My question here is simple: what biaxial strain in the (001) plane brings the density of LaAlO3 (cubic perovskite) to 6.51 g/cm³, give or take 0.01 g/cm³? To find out, I ran PBE+D3(BJ) calculations in GPAW. I could only run the calculations at -0.5, 0, +0.5 and +1 %, so the answer has to come from those settings.

I began with +1 %, which gives 6.42 g/cm³. So far the value was too low. It is well established that stretching a crystal usually lowers its density, so the next setting to try was +0.5 %, and it gave 6.47 g/cm³. By a straight line through the last two points, the target should lie around +0.10 %. At 0 %, the nearest setting, the result is 6.51 g/cm³. That is close enough to the target of 6.51 g/cm³, so the search ends after three runs.